The biaxial strain in the (0001) plane at which WMoTe2S2 (P-6m2) reaches a chosen volume per atom

The question is which biaxial strain in the (0001) plane gives WMoTe2S2 (P-6m2) a volume per atom of 21.85 Å³, to within 0.06 Å³, and it is answered by PET-OMat-S+D3(BJ) calculations in UPET. Calculations are available only at 0, +1.5, +3 and +4.5 %, so the answer has to be chosen from among these settings.

The first run, at 0 %, gives 20.53 Å³. As the value we have is too low, we use the fact that stretching a crystal usually gives it more volume to decide where to go next. This points to +1.5 %, for which the calculation gives 21.00 Å³. On a straight line through the last two points, the target lies at about +4.2 %. The closest setting we can use is +4.5 %, and there the result is 21.83 Å³. This is within the tolerance, so the search ends here after three runs.